Among 12 crystals that contain sulfur, the aim is to find one whose density equals 3.6 g/cm³ to within 0.1 g/cm³. Candidates are calculated one after another with PET-OMAD-S in UPET.

The table below lists each candidate together with its mean atomic mass, which is known beforehand.

\begin{tabular}{lrr}
\hline
candidate & structure & mean atomic mass (u) \\
\hline
MgHgSnSe2S2 & C2 & 80.81 \\
Nb2BiPS4 & P-3m1 & 69.25 \\
Cd3PbS4 & Pm-3m & 84.08 \\
La2SnS2N2 & P-6m2 & 69.81 \\
Zn2CdSeS2 & Imm2 & 64.38 \\
NaCSN & R3m & 20.27 \\
CdHgTeS & P3m1 & 118.16 \\
CaZn3S4 & P3m1 & 45.56 \\
ZrTiS4 & I-4m2 & 44.56 \\
Cu2GeS3 & Cc & 49.32 \\
SnPb3Se2S2 & Pmm2 & 120.30 \\
ZnCd4SeS4 & Cm & 72.22 \\
\hline
\end{tabular}

Within crystals that contain sulfur, earlier results link a higher mean atomic mass to a higher density in most cases. The candidates are chosen accordingly.

The search starts with Zn2CdSeS2, whose density comes out as 4.9 g/cm³. To bring the value down, the next candidate is ZrTiS4, with a lower mean atomic mass of 44.56 u. Its result is 3.5 g/cm³. With this result the search for a crystal matching 3.6 g/cm³ is complete.